Which of 11 films that contain strontium has a surface energy of 0.437 J/m², within 0.030 J/m²? The search answers this by calculating one candidate at a time with PET-OMAD-S in UPET 0.3.1.

Previous calculations provide the mean nearest-neighbour distance of all candidates. The table below lists them.

```
candidate        crystal structure    film  mean nearest-neighbour distance (Å)
SrMg2Bi2(11-20)              P-3m1   4.8 Å                               2.9564
SrCaTeS(11-20)                 R3m   8.8 Å                               2.8359
SrSnO2(010)                 P2_1/m   8.9 Å                               2.1329
Sr2ZrTiO6(100)                I4/m   8.4 Å                               2.0403
SrPtAs(11-20)             P6_3/mmc   4.2 Å                               2.6101
SrCaF4(11-20)                 R-3m   7.9 Å                               2.3130
SrB2C2(100)                 I4/mcm  10.8 Å                               1.7382
SrLiSb(010)                   Pnma   4.7 Å                               2.8894
Sr2ZnWO6(010)               P2_1/c   5.7 Å                               1.9361
CsSrBr3(100)                  Pnma   4.2 Å                               3.0314
BaSrCa8(110)                  P4/m  18.6 Å                               3.8388
```

For films that contain strontium, earlier results link mean nearest-neighbour distance and surface energy. A higher value of one mostly comes with a lower value of the other. The choice of candidates follows this. A first calculation for Sr2ZrTiO6(100) yields a surface energy of 1.115 J/m². This result is too high. A crystal with a larger mean nearest-neighbour distance is therefore next. This is SrCaTeS(11-20), with a mean nearest-neighbour distance of 2.8359 Å. It gives 0.664 J/m². The straight line through the last two results points to a mean nearest-neighbour distance of about 3.2363 Å. The next candidate is CsSrBr3(100), at 3.0314 Å. Its value is 0.219 J/m². A linear estimate from the last two results gives a mean nearest-neighbour distance of about 2.9356 Å. The closest remaining candidate is SrMg2Bi2(11-20), with 2.9564 Å. Its result is 0.504 J/m². This search found no crystal that meets the target of 0.437 J/m². After four runs, the expected mean nearest-neighbour distance lies between 2.9564 Å and 3.0314 Å. None of the candidates not yet tried has a value there. The closest result came from SrMg2Bi2(11-20), at 0.504 J/m².